Using PBE in CP2K, we calculate the band gap of one candidate after another from 11 crystals that contain oxygen until one comes within 0.100 eV of 2.782 eV. The geometries were not relaxed with the method used here but beforehand with PBEsol. The table below gives the mean atomic mass of each candidate, which is known in advance.

| candidate | structure | mean atomic mass (u) |
|---|---|---|
| PbTiO3 | cubic perovskite | 60.6 |
| NbInPb2O6 | P4/mmm | 71.8 |
| ZrCu2WO6 | R-3 | 49.8 |
| CoHgSeO | P3m1 | 88.6 |
| Ce2BiO2 | I4/mmm | 104.2 |
| LiPO3 | R-3c | 17.2 |
| LaTaSiGeO8 | I-4m2 | 45.7 |
| Ti2S2O | P-6m2 | 35.2 |
| LaScNb2O8 | Cm | 41.5 |
| GeO2 | I4/mmm | 34.9 |
| LaScAl2O6 | Fm-3m | 33.4 |

For crystals that contain oxygen, previous results indicate that the band gap is mostly smaller where the mean atomic mass is higher. The search makes use of this when choosing the next crystal.

First, NbInPb2O6 is calculated, giving 0.925 eV. As the result lies below the target, the next choice is Ti2S2O, with a lower mean atomic mass of 35.2 u. It gives 0.000 eV. Here the rule of thumb fails, as Ti2S2O is further from the target. Since mean atomic mass is not all that counts, we proceed with the search. Since the value falls short of the target, the next candidate should have a lower mean atomic mass. This is LiPO3, at 17.2 u, which yields 3.769 eV. That is too high, so the next candidate is a crystal with a higher mean atomic mass: GeO2, whose mean atomic mass is 34.9 u. It gives 2.754 eV. This crystal is therefore the one we were looking for, and no further candidates need checking.